Finding the biaxial strain in the (001) plane at which ZrHf3O8 (Amm2) has the required minimum direct gap

At which biaxial strain in the (001) plane does the minimum direct gap of ZrHf3O8 (Amm2) reach 4.178 eV, within 0.020 eV? This is answered with PBE calculations in GPAW. The accessible settings are limited to -0.8, 0, +0.8 and +1.6 %, and no intermediate values can be run.

The search starts at 0 %, which gives 4.467 eV. Since the value is too high and a single run gives no direction, a second run follows at -0.8 %, giving 4.516 eV. The last step went the wrong way, so the next run is at +0.8 %, on the other side. It gives 4.359 eV. A run further on, at +1.6 %, follows because the last step went the right way but stopped short. It gives 4.192 eV. Here the result falls within the tolerance, which concludes the search.